Required biaxial strain in the (110) plane for a target density in GaAlP2 (P-4m2)

The density of GaAlP2 (P-4m2) depends on the biaxial strain in the (110) plane. Target: 3.030 g/cm³, tolerance 0.008 g/cm³. Each run is an optB88-vdW calculation in SIESTA 5.4.2. The run grid is fixed at 0, +1.2, +2.4 and +3.6 %. Points between these settings cannot be run.

We begin at 0 % and get 3.095 g/cm³. Current result: too high. From physics, stretching a crystal usually lowers its density. So the search moves to +1.2 %. Result: 3.055 g/cm³. A straight line through the last two runs reaches the target at about +2.0 %. The nearest available setting is +2.4 %. It gives 3.017 g/cm³. No setting meets the tolerance. The target 3.030 g/cm³ lies between the results for +1.2 % and +2.4 %, two neighbouring settings. Neither is close enough. The nearest is +2.4 %, with 3.017 g/cm³. A straight line between the two results reaches the target at about +2.0 %.